Mo4Te7Se (Cm): finding the biaxial strain in the (100) plane that gives a chosen mean nearest-neighbour distance

The question is which biaxial strain in the (100) plane gives Mo4Te7Se (Cm) a mean nearest-neighbour distance of 2.670 Å, to within 0.001 Å. I answered it with rev-vdW-DF2 calculations in VASP 6.6.1. Runs are only available at -3.6, -2.4, -1.2 and 0 %.

A first run at 0 % gives 2.685 Å.
Stretching a crystal usually moves its atoms apart. With the current value too high, that points to -2.4 %, and the run there gives 2.670 Å.
Close enough to 2.670 Å, so that ends the search after two runs.